A crystal with an ionisation energy of 7.61 eV (tolerance 0.10 eV) is sought among 10 films that contain hafnium. Each candidate is calculated in turn, using PBE in Quantum ESPRESSO 7.5. For reference, the band gap of each candidate, known from previous calculations, is tabulated here.

| candidate | crystal structure | film | band gap (eV) |
|---|---|---|---|
| Hf2SN2(11-20) | P6_3/mmc | 7.2 Å | 1.86 |
| HfSiSe(100) | P4/nmm | 7.1 Å | 0.23 |
| Sr2HfO4(010) | Pbam | 15.5 Å | 2.82 |
| MgHfN2(110) | I-42d | 8.6 Å | 1.25 |
| BaHfBiSb(11-20) | R3m | 4.4 Å | 0.80 |
| HfTiSe4(010) | P2_1/m | 7.7 Å | 0.79 |
| SrHfCO(11-20) | R3m | 5.2 Å | 0.38 |
| Zr2HfTiO8(010) | Cmmm | 6.8 Å | 3.43 |
| HfO2(100) | P4_2/mnm | 4.9 Å | 4.22 |
| Sr2HfSnO6(100) | I4/m | 11.5 Å | 2.67 |

Earlier results for films that contain hafnium show that those with a larger band gap mostly have a higher ionisation energy. This trend, which holds for films that contain hafnium, was used to guide the choice.

1. Starting with HfSiSe(100), an ionisation energy of 4.89 eV is obtained.
2. Below target, hence a candidate with a larger band gap: Sr2HfO4(010) (band gap 2.82 eV) gives 4.33 eV.
3. The result for Sr2HfO4(010) moved away from the target, against the rule of thumb. The band gap is therefore not all that counts. The search is continued. Since the result is too low, HfO2(100) follows, its band gap being larger at 4.22 eV. It gives 7.66 eV.

This matches the target within the tolerance, and the search ends with this crystal.